**Finding the right pressure for a chosen lattice parameter c in Zr2InS3 (P-3m1)**

At what pressure does the lattice parameter c of Zr2InS3 (P-3m1) reach 11.15 Å, to within 0.01 Å? Calculations with PBE in VASP 6.6.1 answer the question. The choice is limited, as the calculations can be carried out only at 0, 0.5, 1 and 1.5 GPa.

We begin at 1.5 GPa, which yields 11.07 Å.

Because pressure usually shortens the lattice parameters, a value that is too low points towards 1 GPa. Running that setting yields 11.15 Å.

That lies within the tolerance, and no further runs are needed.